Among 13 crystals that contain indium, one with a band gap of 0.28 eV, within 0.03 eV, is sought. Calculations use LDA in FLEUR MaX-R8.1, for one candidate at a time. The geometries come from an earlier relaxation with PBE.

The mean atomic mass of each candidate is already known. The table lists it.

```
candidate   structure  mean atomic mass (u)
In2Cd3          P-3m1                   113
InCuAg5Sn          Pm                   105
Sc4In3N7          R3m                    44
In2Ni3Sb2        C2/m                    93
InCuAg            R3m                    95
In4Pd            Ccce                   113
InAu7O4          C2/m                   130
Sc2InN3          Immm                    41
GaIn3As2P2      P-4m2                    78
GaIn2P3         I-4m2                    65
InP          wurtzite                    73
In2PCl         Pmn2_1                    74
Y9ScIn2N12       C2/m                    52
```

Earlier results for crystals that contain indium show that those with a higher mean atomic mass mostly have a smaller band gap. This guides the choice of candidate. We start with Sc2InN3. The calculated band gap is 1.04 eV. This lies above the target. We therefore try InCuAg, whose mean atomic mass is higher, at 95 u. Its result is 0.00 eV. The last two results suggest, on a straight line, a mean atomic mass of about 80 u. So GaIn3As2P2 comes next, with 78 u. It gives 0.00 eV. Too low. The next candidate should have a lower mean atomic mass. Y9ScIn2N12, at 52 u, gives 0.69 eV. By a straight line through the last two results, the target needs a mean atomic mass of about 67 u. We pick GaIn2P3, whose mean atomic mass of 65 u is closest. It gives 0.41 eV. From the last two results, a linear estimate gives a mean atomic mass of about 71 u. Among the remaining crystals, InP is nearest, at 73 u. The calculation gives 0.27 eV. This is the crystal that was looked for. The search took six runs.